Crystals that contain cobalt: selection of a candidate by Debye temperature

Which of 13 crystals that contain cobalt has a Debye temperature of 241.3 K, to within 10.0 K? To answer this, candidates are calculated one after another with PET-OMat-S in UPET.

The volume per atom of each candidate is known from earlier calculations and is listed below.

```
candidate   structure  volume per atom (Å³)
Fe2CoPd        I4/mmm                12.690
InCoAgPd         P3m1                16.711
ScCoH2           Pmmm                 9.370
MnAlCo2      P4_2/mmc                11.539
ZnCo2Te4       spinel                23.675
Al2CoNi          P2_1                12.188
ZrCo3P2        P6/mmm                12.489
Al5Co            P2/m                14.683
MnCo2Ni4Ru       Pmm2                11.496
MnFeCo2          Pmmm                10.553
CoCuAu2Pd2         Pm                15.137
Nb3Co6CuW3         Cm                13.378
Al5CoNi           R3m                14.092
```

In earlier results for crystals that contain cobalt, the crystals with a larger volume per atom mostly have a lower Debye temperature. The search makes use of this.

The search begins with Nb3Co6CuW3, which gives 411.7 K. As the result exceeds the target, the next candidate should have a larger volume per atom. InCoAgPd, at 16.711 Å³, is chosen and yields 226.5 K. A straight line through the last two results puts the target at a volume per atom of about 16.445 Å³. Of the remaining candidates, CoCuAu2Pd2 comes closest, at 15.137 Å³, and gives 241.5 K. Accordingly, this is the crystal sought, and the search is concluded.